The aim is to find the biaxial strain in the (0001) plane at which the mean nearest-neighbour distance of LaAgO2 (P-6m2) reaches 2.39 Å, within 0.01 Å. Calculations with PBE in VASP are used to answer this. Calculations are available only at the settings -4.5, -3, -1.5 and 0 %.

The initial run is made at 0 % and gives 2.41 Å.
The value so far is too high. Since stretching a crystal usually moves its atoms apart, the next run used -1.5 %, which gave 2.39 Å.
The result falls within the tolerance, which ends the search after two runs.